Matching a set effective electron mass within crystals that contain gallium

Target: an effective electron mass of 0.05 mₑ, give or take 0.01 mₑ. Candidates: 10 crystals that contain gallium. Method: LAK in VASP, one crystal per run. The crystal structures were relaxed beforehand with r2SCAN, a different method from the one used here.

For every candidate, the band gap is available from earlier calculations. They are listed below.

| candidate | band gap (eV) |
|---|---|
| AlGa2BSb4 (Cm) | 0.323 |
| AlGa2BP4 (Cm) | 1.496 |
| AlGaBN3 (P3m1) | 3.829 |
| Ga5SbAs3P (Cm) | 1.174 |
| Al2GaIn5N8 (Cm) | 1.245 |
| AlGaIn2Sb4 (Cm) | 0.461 |
| Al7GaP8 (Pm) | 2.470 |
| Al3Ga2As4P (Imm2) | 2.032 |
| GaInAs2 (Pmn2_1) | 0.796 |
| AlGa2BAs4 (Cm) | 1.048 |

In earlier results for crystals that contain gallium, band gap and effective electron mass mostly rise together: a larger band gap, a larger effective electron mass. That tells us where to look. Starting with Ga5SbAs3P, we get an effective electron mass of 0.08 mₑ. Since that is too high, we pick a crystal with a smaller band gap, namely AlGa2BAs4 at 1.048 eV. It gives 0.29 mₑ. The result for AlGa2BAs4 moved away from the target, against the rule of thumb. So the band gap is not all that counts. The search goes on. Since that is too high, we pick a crystal with a smaller band gap, namely AlGaIn2Sb4 at 0.461 eV. It gives 0.05 mₑ. So this is the crystal we were looking for.